Among 11 crystals that contain selenium, we search for a maximum zone-centre phonon frequency without LO shift of 473.63 cm⁻¹, with a tolerance of 9.00 cm⁻¹. The maximum zone-centre phonon frequency without LO shift is calculated for one candidate after another, with Stillinger-Weber in LAMMPS 22 Jul 2025.

The table below lists the mean nearest-neighbour distance of each candidate. These values come from earlier calculations.

| candidate | mean nearest-neighbour distance (Å) |
|---|---|
| Zn7HgTe2Se6 (Amm2) | 2.49 |
| Zn2CdTe2Se (Cm) | 2.56 |
| Cd6Te5Se (Cm) | 2.74 |
| Zn2Cd2TeSe3 (Fmm2) | 2.54 |
| Zn4TeSe3 (R3m) | 2.48 |
| Cd3HgSe4 (P-43m) | 2.62 |
| Hg3Te2Se (I-4m2) | 2.72 |
| Zn4HgSe2S3 (Cm) | 2.40 |
| Zn7SeS6 (Imm2) | 2.35 |
| Cd8TeSe3S4 (P3m1) | 2.57 |
| ZnHg3Se2S2 (P3m1) | 2.51 |

The choice was guided by earlier results for crystals that contain selenium. In that group, those with a larger mean nearest-neighbour distance mostly have a lower maximum zone-centre phonon frequency without LO shift.

First we calculate Cd8TeSe3S4. It gives 367.58 cm⁻¹. That value is too low. We move to a smaller mean nearest-neighbour distance and take Zn4HgSe2S3, whose mean nearest-neighbour distance is 2.40 Å. The result is 456.03 cm⁻¹. We draw a straight line through the last two results. It meets the target at a mean nearest-neighbour distance of about 2.37 Å. The nearest remaining crystal is Zn7SeS6 (2.35 Å). Its result is 467.74 cm⁻¹. It meets the target within the tolerance. The search needed three runs to find this crystal.